## Which crystal to pick among films with (100) faces that contain iron for a target net spin moment per atom

This entry follows a search among 16 films with (100) faces that contain iron for a net spin moment per atom of 2.4 μB, to within 0.1 μB. Each candidate was calculated in turn with PBEsol in the unnamed code.

Earlier calculations give the following values of density of states near the Fermi level for the candidates.

| candidate | crystal structure | film | DOS within 0.2 eV of the Fermi level (states/eV per atom) |
|---|---|---|---|
| Fe5Ni2(100) | C2/m | 12.2 Å | 1.10 |
| FeCoNi(100) | I4mm | 3.7 Å | 1.20 |
| Zr3FeCo2B3C3(100) | – | 10 Å, Fe at the surface | 0.55 |
| Fe3CoNi3(100) | Imm2 | 6.2 Å | 1.17 |
| Fe3NiRu(100) | – | 12 Å, Ru at the surface | 1.41 |
| FeCoB2(100) | Pmn2_1 | 9.0 Å | 0.60 |
| Mn2Fe3Co4Ni6(100) | – | 11 Å, Mn at the surface | 1.04 |
| FeCo8(100) | I4/mmm | 3.7 Å | 1.56 |
| MnFe5(100) | C2/m | 3.4 Å | 1.42 |
| V2Mn5Fe3B10(100) | – | 7 Å, V at the surface | 0.69 |
| Fe2Co4Ni(100) | C2/m | 9.9 Å | 1.09 |
| FeMoSi2(100) | P2_1 | 13.9 Å | 0.83 |
| Fe4Ni(100) | C2/m | 17.2 Å | 1.13 |
| FeNi3(100) | I4/mmm | 7.0 Å | 1.10 |
| ThFe2Si2(100) | I4/mmm | 4.0 Å | 0.73 |
| Mn5Fe3Ru2B10(100) | – | 7 Å, Ru at the surface | 0.47 |

The choice is guided by earlier results for films with (100) faces that contain iron. In these, crystals with a higher density of states near the Fermi level mostly also have a larger net spin moment per atom.

A first calculation for Fe3CoNi3(100) yields a net spin moment per atom of 1.7 μB. Too low, so we looked for a higher density of states near the Fermi level. The choice is MnFe5(100), whose density of states near the Fermi level is 1.42 states/eV per atom, and the result is 2.5 μB. This crystal meets the target of 2.4 μB and is the one we wanted. The search took two runs.